Question: which biaxial strain in the (001) plane gives ZrTaNb2N4 (Pmm2) a volume per atom of 10.660 Å³, within 0.020 Å³? It is answered by runs with r2SCAN in VASP. At settings other than -3, -2, -1 and 0 %, no runs are possible.

A first calculation at 0 % yields 10.964 Å³. Known from physics: stretching a crystal usually gives it more volume. With the current value too high, the search moves to -1 % and obtains 10.813 Å³.

The straight line through the last two points meets the target near -2.0 %. Next, then, is -2 %, with 10.667 Å³. Since this lies within the tolerance of the target value, no further runs are needed.